# Band gap of crystals of space group Pnma that contain oxygen: search for a target value

Which of 10 crystals of space group Pnma that contain oxygen has a band gap of 5.0 eV within 0.1 eV? Candidates are calculated one after the other with PBE in VASP 6.6.1.

Values of formation energy for each candidate, from earlier calculations, are listed below.

| candidate | formation energy (eV/atom) |
|---|---|
| ScHO2 | -2.6190 |
| ScGaO3 | -2.6250 |
| LiMnPO4 | -2.1345 |
| In2SiO5 | -1.9950 |
| Ga2SiO5 | -2.1783 |
| HfSO5 | -2.3009 |
| SrMgO2 | -2.6406 |
| LaInO3 | -2.5235 |
| Al2SiO5 | -2.9432 |
| ZnAl2O4 | -2.4782 |

For crystals of space group Pnma that contain oxygen, earlier results indicate that a higher formation energy mostly goes with a smaller band gap. The next candidate is chosen on this basis.

The search starts with SrMgO2, which gives 3.5 eV.

Too low. Moving to a lower formation energy, the next run is Al2SiO5 (formation energy -2.9432 eV/atom), with a result of 5.0 eV.

This meets the target of 5.0 eV, so the search ends with this crystal after two runs.